### Dependence of the band gap of HgCdSe2 (P3m1) on the pressure and search for a target value

For HgCdSe2 (P3m1), the pressure is sought at which a band gap of 0.306 eV is obtained, with a tolerance of 0.007 eV. All runs were carried out with HSE06 in PySCF 2.15.1. All calculations were performed on structures previously relaxed with PBE. The settings accessible to the calculations are restricted to 0, 1, 2, 3 and 4 GPa.

At 0 GPa, a value of 0.194 eV is obtained. A value that was too low was obtained at the extreme setting used first, so that only one side of the range was left to be searched. The calculation with 1 GPa gave 0.234 eV.

Assuming a linear dependence between the last two points, the target would be reached at about 2.8 GPa. At 3 GPa, the nearest setting available, 0.307 eV is obtained. The target value, 0.306 eV, is thus reached within the tolerance, and the search was stopped.